Tuning the density of states near the Fermi level of NiCu (R-3m) by thickness of a film with (10-10) faces

The aim is to find the thickness of a film with (10-10) faces at which the density of states near the Fermi level of NiCu (R-3m) reaches 1.298 states/eV per atom, within 0.009 states/eV per atom. Calculations with PBEsol in Quantum ESPRESSO 7.5 are used to answer this. Because the runs were restricted to 3.6, 4.3, 5 and 5.7 Å, intermediate settings are not considered here.

At 5 Å, the initial calculation yields 1.119 states/eV per atom.

The value is too low. Since one run alone does not indicate the direction, a second calculation follows at 3.6 Å, yielding 1.296 states/eV per atom.

With this value inside the tolerance, no further runs are needed.